# Finding the biaxial strain in the (11-20) plane that gives GaAlN2 (R3m) the minimum direct gap we want

At which biaxial strain in the (11-20) plane does GaAlN2 (R3m) reach a minimum direct gap of 2.098 eV, within 0.030 eV? We answer that by running PBEsol calculations in the unnamed plane-wave code. We can only run it at 0, +1, +2 and +3 %, so those are the settings to pick from.

First try: 0 %, which gives 2.642 eV. Here the first run already used the outermost setting and landed too high. With only one side left to try, we take +2 %, and the result is 2.279 eV. A straight line through the last two runs hits the target at about +3.0 %. The nearest setting we can use is +3 %, which gives 2.089 eV. So we're within the tolerance, and that ends the search.